Aim: find the biaxial strain in the (100) plane at which SnPb2Te2Se (Cm) has a band gap of 0.659 eV, within 0.020 eV. Calculations with r2SCAN in VASP 6.6.1. The calculations can be done at -2.25, -1.5, -0.75 and 0 % and at no other settings.

Starting at -0.75 %, the result is 0.592 eV. The value is below the target, and the direction is not yet known. Second run at -1.5 % gives 0.494 eV.

The last two runs, joined by a straight line, put the target near -0.24 %. At 0 %, the nearest setting, the result is 0.652 eV. That meets the target 0.659 eV within tolerance. Search stopped after three runs.